We used the unnamed code with LDA to work out which biaxial strain in the plane normal to [001] gave HfO2 (fluorite) a pressure of −8.8 GPa, allowing 0.8 GPa either way. Only the settings -2.5, -2, -1.5, -1, -0.5, +1, +2, +2.5 and +3 % are admissible for the calculations.

To begin with we ran at +3 %, and the result was −12.3 GPa. Since stretching a crystal lowers the pressure in it, and our value was too low, we went to −0.5 % next. It came out at 2.3 GPa. Going by a straight line through the two latest results, the target sat at roughly +2.16 %. The closest setting on offer was +2 %, which came out at −8.5 GPa. That fell inside the tolerance, and we were done after three runs.